Exercise: at which biaxial strain in the (001) plane does the volume per atom of EuH2 (Pnma) reach 12.70 Å³, within 0.02 Å³? We answer this with calculations using SevenNet-l3i5+D3(BJ) in SevenNet. Calculations are available only at -1.5, -0.75, 0, +0.75 and +1.5 %.

The first setting is 0 %. The value there is 12.91 Å³. The value so far is too high. We know that stretching a crystal usually gives it more volume. So the next setting is −0.75 %, on the side this points to. It gives 12.80 Å³.

By a linear estimate, the target is reached at about −1.43 %. We take −1.5 %, the nearest setting. The run gives 12.69 Å³. That is within the tolerance, and no further run is needed.

The next table sums up every run described above. The order is the order of the runs.

| strain (%) | volume per atom (Å³) |
|---|---|
| 0 | 12.91 |
| −0.75 | 12.80 |
| −1.5 | 12.69 |